My aim is a crystal among 10 crystals that contain sulfur with a longitudinal speed of sound of 7.1 km/s, give or take 0.1 km/s. I run optB88-vdW calculations in CP2K for one candidate after another.

For every candidate I already have the mean atomic mass, given in this table.

| candidate | structure | mean atomic mass (u) |
|---|---|---|
| MgS | rock salt | 28.2 |
| GeS | rock salt | 52.3 |
| LaS | rock salt | 85.5 |
| LiAlS2 | R-3m | 24.5 |
| ZnS | zinc blende | 48.7 |
| ZrSiS | P4/nmm | 50.5 |
| SnPbTeS | P4/mmm | 121.4 |
| La2CdS4 | spinel | 74.1 |
| Cd4Te3S | Pm-3m | 108.1 |
| LaTlS2 | R-3m | 101.9 |

Earlier results for crystals that contain sulfur indicate that the longitudinal speed of sound tends to be lower when the mean atomic mass is higher, so I chose candidates with this in mind.

The first candidate is SnPbTeS, with a longitudinal speed of sound of 3.5 km/s.

The value is too low. So the next pick is ZnS, whose mean atomic mass is lower, at 48.7 u. It gives 5.3 km/s.

The value is below the target. I therefore chose LiAlS2, with its lower mean atomic mass of 24.5 u, and got 7.1 km/s.

This is the crystal I was looking for, so the search ends after three runs.